The question for AlGaIn2S6 (R3) is at which pressure its minimum direct gap reaches 2.273 eV, within 0.020 eV. We answer it with TASK calculations in GPAW. These calculations start from structures relaxed with PBE, not with the method used for the properties themselves. We cannot choose the setting freely, because runs are possible only at 0, 1, 2 and 4 GPa.

We start at 0 GPa and obtain 2.099 eV. Since the first run, made at the end of the range, gave a value that was too low, every setting that could raise it lies on the same side. We take 1 GPa next and find 2.209 eV. Drawing a straight line through the last two results, we expect the target near 1.6 GPa. We run the closest available setting, 2 GPa, and obtain 2.313 eV. The settings 1 GPa and 2 GPa are neighbours in the available range, and the target of 2.273 eV lies between their results, yet neither result falls within the tolerance. The closer of the two is 2 GPa, with 2.313 eV. A straight line between the two results reaches the target at about 1.6 GPa.